We want to find, among 16 crystals that contain lead, one with a volume per atom of 23.37 Å³, give or take 0.70 Å³. Candidates are calculated one after another with LDA in Quantum ESPRESSO. We already have the mean atomic mass for all the candidates. It is given in the table below.

```
candidate           mean atomic mass (u)
Mg2PbPBr3 (P4/mmm)                  75.2
FePb (P6/mmm)                      131.5
Pb2TeS (R-3m)                      143.5
LaPbTe2 (P4/mmm)                   150.3
Al2GePbI2 (P3m1)                    97.9
Sc3PbC (Pm-3m)                      70.8
SiGePb2O6 (Cm)                      61.1
BaTi2PbO6 (Fm-3m)                   53.6
SiPb3S8 (R-3m)                      75.5
SnPbTeSe (P4/mmm)                  133.1
PtPb4 (Ccce)                       204.8
Sn3PbTe4 (Pm-3m)                   134.2
ScPbS2 (P4/mmm)                     79.1
Sc3AlPb (Pm-3m)                     73.8
HfTiPb2O6 (I4mm)                    73.7
Pd3PbSe4 (Pmmm)                    105.3
```

Earlier results for crystals that contain lead show that those with a higher mean atomic mass mostly have a larger volume per atom, which guides the choice.

The search begins with Pb2TeS, giving 28.39 Å³. Since the value is too high, a crystal with a lower mean atomic mass comes next. That is Pd3PbSe4, at 105.3 u, and it yields 23.35 Å³. The result meets the target of 23.37 Å³, so this is the crystal we wanted.